The question considered here is at which biaxial strain in the (0001) plane the volume per atom of BN (wurtzite) reaches 6.084 Å³, to within 0.020 Å³. It is answered by calculations with LDA in the unnamed code. Calculations can be performed only at the following settings: 0, +1, +2 and +3 %.

The search begins at 0 %, where the value obtained is 5.756 Å³. At this stage the result is too low. It is known that stretching a crystal usually gives it more volume, and the search therefore moves to +1 %, where the value is 5.864 Å³. A linear estimate from the last two results places the target near +3.0 %. The run is therefore made at +3 %, the closest setting available, and yields 6.085 Å³. This value lies within the tolerance, so no further runs are needed.